Which strain along [010] under uniaxial stress yields a mean nearest-neighbour distance of 2.4636 Å (within 0.0004 Å) for AlIn4P5 (Cm)? We answer with PBEsol calculations in VASP. The set of possible settings consists of -2.25, -1.5, -0.75 and 0 % and nothing in between.

We start at 0 % and obtain 2.4722 Å. We know that stretching a crystal usually moves its atoms apart. With the current value too high, this points to -0.75 %, which yields 2.4694 Å. Through the last two results, a straight line hits the target near -2.30 %. At -2.25 %, the nearest setting we can use, we get 2.4636 Å. With this run the target 2.4636 Å is met within the tolerance. The search is complete after three runs.

Below, the runs appear in the order in which we perform them.

| strain (%) | mean nearest-neighbour distance (Å) |
|---|---|
| 0 | 2.4722 |
| -0.75 | 2.4694 |
| -2.25 | 2.4636 |